A crystal with a density of 2.622 g/cm³, to within 0.100 g/cm³, is to be found among 12 crystals that contain iron. Each candidate is calculated in turn with rVV10 in the unnamed code.

For all candidates, the mean atomic mass is known beforehand. The values are listed below.

| candidate | mean atomic mass (u) |
|---|---|
| FeSbSe2S2 (P-6m2) | 66.61 |
| NbFeS4 (P-6m2) | 46.17 |
| FeC2S2N2 (P-1) | 24.57 |
| ZnFeO2 (P4mm) | 38.31 |
| FeNi2Br5Cl (P3m1) | 67.58 |
| TaFePb2O6 (Pmm2) | 74.72 |
| TaFeSe2S2 (P-6m2) | 76.48 |
| NbFeSe2S2 (P-6m2) | 61.80 |
| FeNiI4 (P2_1/m) | 103.69 |
| FeClO (P2/c) | 35.76 |
| NbFeTe2Se2 (P-6m2) | 93.65 |
| FePTe3 (C2/m) | 93.92 |

Among crystals that contain iron, a higher mean atomic mass has mostly been found together with a higher density in earlier results, and the selection was guided accordingly.

First, NbFeSe2S2 is calculated, giving a density of 5.197 g/cm³. The last value lies above the target. Moving to a lower mean atomic mass, FeC2S2N2 (24.57 u) is calculated, and 2.612 g/cm³ is obtained. The target of 2.622 g/cm³ is matched within the tolerance by this crystal, and the search was closed after two runs.